Among 10 crystals of space group Cmcm, we seek one whose density of states near the Fermi level equals 0.24 states/eV per atom within 0.02 states/eV per atom, evaluating the candidates one after another with TPSS in VASP. The crystal structures used here had been relaxed beforehand with a different method, PBEsol.

The table below gives the known mean atomic mass of each candidate.

| candidate | mean atomic mass (u) |
|---|---|
| SnH4 | 24.55 |
| CaSn | 79.39 |
| CoHSe2 | 54.47 |
| NbB | 51.86 |
| PbH4 | 42.25 |
| NiB | 34.75 |
| CsGe | 102.77 |
| YAlPb | 107.70 |
| FeHSe2 | 53.70 |
| AlMoB | 44.58 |

Previous results for crystals of space group Cmcm suggest that their density of states near the Fermi level mostly rises with the mean atomic mass, being higher where the mean atomic mass is higher. This relation guided which candidates were tried. For the first candidate, CoHSe2, the calculation gives 0.32 states/eV per atom. The result is above the target, so PbH4, with a lower mean atomic mass of 42.25 u, is calculated next and gives 0.14 states/eV per atom. A linear estimate from the last two results places the target near a mean atomic mass of 49.04 u, so we take NbB, the closest remaining candidate at 51.86 u, which yields 0.24 states/eV per atom. This crystal therefore meets the target of 0.24 states/eV per atom, which completes the search after three runs.